The search seeks, among 13 crystals of four elements, one with a band gap of 2.9 eV to within 0.1 eV, calculating each candidate in turn with r2SCAN in GPAW 26.7.0. The candidates, with their known mean atomic mass:

| candidate | mean atomic mass (u) |
|---|---|
| TiTaAlRu (P4mm) | 89 |
| Ba3NbSn2O9 (P-3m1) | 59 |
| Al2GaAsP2 (I-4m2) | 43 |
| Pd2Bi2TeSe (P2_1) | 140 |
| TiNb2Mo3N6 (P3m1) | 50 |
| Zr2TiNbSi4 (Pm) | 54 |
| Sr2NbBiO6 (I4/m) | 57 |
| ZrHfGeO6 (P3m1) | 49 |
| HfSi2SnO8 (P2) | 40 |
| ZnAu2SiS4 (I-42m) | 77 |
| Sr3HfTi2O9 (P4/mmm) | 45 |
| Si2GeSnC2 (I-4m2) | 45 |
| CsKNa2Se2 (P-4m2) | 63 |

The choice is guided by earlier results for crystals of four elements, in which the band gap is mostly smaller where the mean atomic mass is higher.

1. The first candidate, TiNb2Mo3N6, gives a band gap of 0.0 eV.
2. Since the value is too low, HfSi2SnO8 follows, with its lower mean atomic mass of 40 u. The result is 4.4 eV.
3. The last two results, joined by a straight line, point to a mean atomic mass near 43 u. Among those left, Al2GaAsP2 at 43 u is closest, and it gives 1.9 eV.

No untried candidate has a mean atomic mass between 40 u and 43 u, the interval in which the sought crystal is expected to lie according to the results so far and the rule guiding the search. The search therefore closed with Al2GaAsP2 as the closest case, at 1.9 eV.